At which pressure does the density of Sr2HfRuO6 (P4/mmm) reach 7.2 g/cm³, within 0.1 g/cm³? We answer this with calculations using SevenNet-0 in SevenNet. Runs can be done at 0, 2.5, 5 and 10 GPa, and at no other setting.

The first run, at 0 GPa, gives 6.8 g/cm³. At this point the result is too low. It is known that pressure raises the density. Applying this, the next setting is 2.5 GPa, and the run gives 6.9 g/cm³. A straight line through the last two runs reaches the target at about 10.0 GPa. The nearest available setting is 10 GPa, and it gives 7.2 g/cm³. This result is within the tolerance, and the search ends after three runs.